## Finding the pressure that gives Al2In4Sb3N3 (P3m1) the wanted mean nearest-neighbour distance

I want to know at which pressure the mean nearest-neighbour distance of Al2In4Sb3N3 (P3m1) comes to 2.3311 Å, within 0.0008 Å. To find out, I run rev-vdW-DF2 calculations in VASP. For this question, I am limited to 0, 0.5, 1 and 1.5 GPa.

My first run is at 0.5 GPa. The result is 2.3365 Å. My result is too high at this point. Since pressure usually brings the atoms closer together, the next setting should be 1 GPa. It gives 2.3329 Å. The last step went the right way but not far enough, so I go further, to 1.5 GPa. It gives 2.3288 Å. Between the neighbouring settings 1 GPa and 1.5 GPa the result passes 2.3311 Å, but neither of them comes within the tolerance. Of the two, 1 GPa is closer, giving 2.3329 Å. If I draw a straight line between them, it meets the target at roughly 1.22 GPa.